For Al2SiO5 (P-1), which strain along [100] under uniaxial stress gives a minimum direct gap of 5.74 eV within 0.01 eV? Calculations with PBEsol in VASP answer this. The calculations cover -2.4, -1.6, -0.8 and 0 %. No other settings are available.

Start at -2.4 %. Result: 5.77 eV. The first run used a setting at the end of the range. Its result was too high. Only settings on one side remain. The next run uses -0.8 %. It gives 5.69 eV. A linear estimate puts the target near -1.80 %. The run at -1.6 %, the nearest available, gives 5.74 eV. This falls within the tolerance, and the search is done.